### Which of the films with (11-20) faces has the wanted electron affinity

Here the question is which of 12 films with (11-20) faces gives an electron affinity of 3.949 eV. A deviation of 0.050 eV is allowed. The electron affinity is calculated candidate by candidate, using PBEsol+D3(BJ) in SIESTA 5.4.2. These calculations used fixed structures. They had been relaxed earlier with PBE.

The table below shows the band gap for each candidate. These values come from earlier calculations.

| candidate | crystal structure | film | band gap (eV) |
|---|---|---|---|
| MgZn3Se2S2(11-20) | P3m1 | 6.0 Å | 2.65 |
| Mg2SeS(11-20) | R3m | 8.3 Å | 2.94 |
| Zn3GeO4(11-20) | R3m | 6.8 Å | 0.88 |
| MgZn3O4(11-20) | P3m1 | 8.2 Å | 1.79 |
| Zn3Se2S(11-20) | P3m1 | 8.0 Å | 2.24 |
| MgZn2CdO4(11-20) | P3m1 | 8.4 Å | 1.35 |
| AlInCdO4(11-20) | R3m | 5.0 Å | 0.83 |
| ZnSiN2(11-20) | R3m | 6.2 Å | 1.47 |
| AlInHgO4(11-20) | R3m | 8.4 Å | 1.06 |
| AlInAs2(11-20) | R3m | 8.4 Å | 1.25 |
| CdHgTeSe(11-20) | P3m1 | 11.4 Å | 0.98 |
| In5As2P3(11-20) | R3m | 8.6 Å | 1.14 |

Earlier results for films with (11-20) faces show a trend. Those with a larger band gap mostly have a smaller electron affinity. This guides the choice.

1. Start with AlInHgO4(11-20). The calculation gives 5.050 eV.
2. The result is above the target. A crystal with a larger band gap is needed. MgZn3Se2S2(11-20) has a band gap of 2.65 eV, and it gives 3.390 eV.
3. Draw a straight line through the last two results. It reaches the target near a band gap of 2.11 eV. The closest remaining candidate is Zn3Se2S(11-20), with 2.24 eV. Its result is 3.737 eV.
4. A linear estimate points to a band gap of roughly 1.99 eV. Of the remaining crystals, MgZn3O4(11-20) is closest, with 1.79 eV. The calculation gives 4.062 eV.

In all, four runs were made. None of them gave the wanted crystal. By the rule that guided the search, its band gap should be between 1.79 eV and 2.24 eV. No untried candidate has a band gap in that range. The closest value, 4.062 eV, was found for MgZn3O4(11-20).